Which of the 9 crystals that contain lead reaches a volume per atom of 17.835 Å³, within 0.900 Å³? The candidates are calculated in turn with PBE+D3(BJ), using the unnamed code.

The candidates and their known mean atomic mass are as follows.

```
candidate,structure,mean atomic mass (u)
Ca3PbI8,P-3m1,112
Ga2CdPb2,Cmmm,133
VSnPbC,Pmm2,97
PbGeO3,Cmcm,66
ZnPbTeSe,R3m,120
Sn2PbO3,P2_1/m,82
PbI2,P6_3mc,154
SnPb3O4,I4mm,101
CaPb3I8,P-3m1,140
```

Since earlier results for crystals that contain lead show that a higher mean atomic mass mostly comes with a larger volume per atom, the candidates are chosen with this in mind.

Starting with CaPb3I8, the volume per atom is found to be 41.308 Å³. The result exceeds the target. The next candidate therefore has a lower mean atomic mass: Sn2PbO3 (82 u), which gives 18.432 Å³. This agrees with the target of 17.835 Å³ within the tolerance, which identifies the crystal sought after two runs.